This section determines the strain along [001] under uniaxial stress at which LaGaO3 (Imma) attains a mean nearest-neighbour distance of 2.056 Å, with a tolerance of 0.001 Å. All runs use MACE-MPA-0+D3(BJ) in MACE. The available runs are limited to -1.5, -0.75, 0, +0.75 and +1.5 %.

A first calculation at 0 % gives 2.065 Å. At this stage the value is too high. Because stretching a crystal usually moves its atoms apart, the search moves to -0.75 %. The result is 2.061 Å.

The last two runs define a straight line. It meets the target at roughly -1.69 %, so the next run is at -1.5 %. The value is 2.056 Å. This lies within the tolerance. The search ends here.